## Co2Ni2RuSi10 (R-3m): in-plane stress against biaxial strain in the (0001) plane

Which biaxial strain in the (0001) plane brings the in-plane stress of Co2Ni2RuSi10 (R-3m) to -7.152 GPa? We accept results within 0.600 GPa. Each run is done with VASP 6.6.1 at the PBEsol level. The list of possible settings is fixed: -2, -1, +1 and +2 %. Runs at other settings are not possible.

We start at +2 %. The result is 5.571 GPa. The search stands at a value that is too high. It is known that more stretching needs more tensile stress. Following that, the next setting is -1 %. It gives -3.629 GPa. The last two runs suggest, by a straight line, a setting of about -2.1 %. The closest we can use is -2 %. It gives -7.366 GPa. This value is close enough to the target of -7.152 GPa. The search took three runs.